The task is to find the biaxial strain in the (0001) plane at which VWS4 (P-3m1) has a strain normal to the plane of −0.4 %, to within 0.1 %. The calculations use PBE+D3(BJ) in VASP. For this question, results exist at -2, -1, +1 and +2 % only.

The search starts at −1 %, and the value there is 0.4 %. Because a crystal that is stretched in a plane usually gets thinner across it, a result that is too high tells us which side to search on. The next run uses +2 % and gives −0.7 %. A linear estimate from the last two results puts the target near +1.2 %. We run the closest available setting, +1 %, and obtain −0.4 %. That result is close enough to the target of −0.4 %, and no further runs are needed.